The aim is to find the biaxial strain in its plane at which the maximum zone-centre phonon frequency without LO shift of AgBP2S6 (single layer) equals 673.8 cm⁻¹ to within 1.0 cm⁻¹. Calculations were performed with PBE in the unnamed code. Within this data set, the setting takes the values -1.5, -0.75, 0, +0.75 and +1.5 % only.

A first run was made at -0.75 %. It gives 670.8 cm⁻¹.
As the value is below the target and its dependence on the setting is not yet known, a further run was made at +0.75 %, yielding 655.5 cm⁻¹.
The direction of the last step was wrong. Reversing it, the run at -1.5 % gives 678.0 cm⁻¹.
The search ends without a setting within the tolerance. The target of 673.8 cm⁻¹ falls between the results at -1.5 % and -0.75 %, which are neighbours. Of these, -0.75 % comes closest with 670.8 cm⁻¹. A linear estimate puts the target at about -1.06 %.